# Finding the pressure that gives ZrHf2TiN4 (Cmmm) a chosen lattice parameter b

We look for the pressure that brings the lattice parameter b of ZrHf2TiN4 (Cmmm) to 8.94 Å, within 0.01 Å, using PET-MAD-S 1.6 calculations in UPET 0.3.1. Runs are possible only at the following settings: 0, 2, 4 and 8 GPa.

The search starts at 0 GPa, which gives 8.97 Å. 4 GPa is chosen next, because the value is too high and pressure usually shortens the lattice parameters. It gives 8.91 Å. By a straight line through the last two points, the target lies at about 2.0 GPa. 2 GPa is nearest and gives 8.94 Å. The target 8.94 Å is met within the tolerance, and the search ends.